At what biaxial strain in the (001) plane does the volume per atom of Si2GeSnO8 (P2/m) come to 9.510 Å³, within 0.010 Å³? I answered this with SevenNet-l3i5 calculations in SevenNet 0.13.0. In practice, runs were possible at the following settings and no others: -0.75, 0, +0.75 and +1.5 %.

I started at 0 %, which gives 9.444 Å³. It is known that stretching a crystal usually gives it more volume. As the result up to this point was too low, this pointed towards +1.5 %, which gave 9.583 Å³. A straight line through the last two runs reaches the target at about +0.71 %. The nearest available setting is +0.75 %, which gives 9.513 Å³. This is close enough to 9.510 Å³ to meet the tolerance, and so the search ended.